Task: find the share of Mn replaced by Fe at which the lattice parameter b of LiMnAsO4 (Pnma) reaches 6.207 Å, within 0.004 Å. Calculations with CHGNet 0.3.0 in the chgnet package. Runs are available only at 0, 25, 50, 75 and 100 %.

Start at 75 %. Result: 6.174 Å. Below target, direction unknown from one point. Second run at 25 % gives 6.220 Å. A line through the last two results gives about 39 %. Nearest setting is 50 %, result 6.199 Å. No setting meets the tolerance. 25 % and 50 % are neighbouring settings and the target of 6.207 Å lies between their results, but neither is close enough. Closest: 50 %, at 6.199 Å. Linear interpolation between the two reaches the target at about 40 %.